### Finding the pressure that gives InCdCuO3 (P3m1) a chosen mean nearest-neighbour distance

Calculations with PBEsol, run in Quantum ESPRESSO, can tell us at which pressure the mean nearest-neighbour distance of InCdCuO3 (P3m1) comes to 2.138 Å, within a tolerance of 0.002 Å. Only the following settings can be computed: 0, 5, 10, 15 and 20 GPa.

We begin at 5 GPa, which gives 2.174 Å. The value so far is too high. Since pressure usually brings the atoms closer together, the next setting to try is 10 GPa, on the side this points to. It gives 2.161 Å.

A straight line through the last two runs reaches the target at about 18.8 GPa. The nearest available setting is 20 GPa, which gives 2.137 Å. The value now falls within the accepted range around the target, so the search is complete after three runs.